**Searching crystals of space group P6_3mc for a crystal of given band gap**

The task is to find which of 12 crystals of space group P6_3mc reaches a band gap of 2.8 eV ±0.1 eV. Candidates are run one by one with PBE in Quantum ESPRESSO.

Each candidate's formation energy, from earlier calculations:

| candidate | formation energy (eV/atom) |
|---|---|
| NbSiC2 | 0.10 |
| BaIn2SbP | -0.52 |
| Mg2Ti3O8 | -2.94 |
| GeSiC2 | 0.07 |
| MgCdSe2 | -0.93 |
| SiGe6O8 | -1.46 |
| CaIn2SbP | -0.48 |
| MgHgSe2 | -0.71 |
| MgZnSe2 | -0.96 |
| Li2MnMo3O8 | -1.97 |
| Cd4Te3Se | -0.50 |
| Mg2Ge3O8 | -1.94 |

For crystals of space group P6_3mc, previous calculations show formation energy and band gap mostly moving in opposite directions: a higher formation energy, a smaller band gap. The choice follows from that.

The first candidate is MgZnSe2, with a band gap of 1.5 eV.

Too low. A lower formation energy should help, so the next candidate is Mg2Ge3O8, with a formation energy of -1.94 eV/atom. It gives 2.5 eV.

A linear estimate from the last two points gives a formation energy of about -2.23 eV/atom. Li2MnMo3O8 (-1.97 eV/atom) is nearest and gives 0.4 eV.

That went against the rule of thumb: Li2MnMo3O8 is further from the target, so more than the formation energy matters. As the value fell short of the target, Mg2Ti3O8, whose formation energy is lower at -2.94 eV/atom, was calculated next and gave 2.7 eV.

That is the one, so no further candidates need to be checked.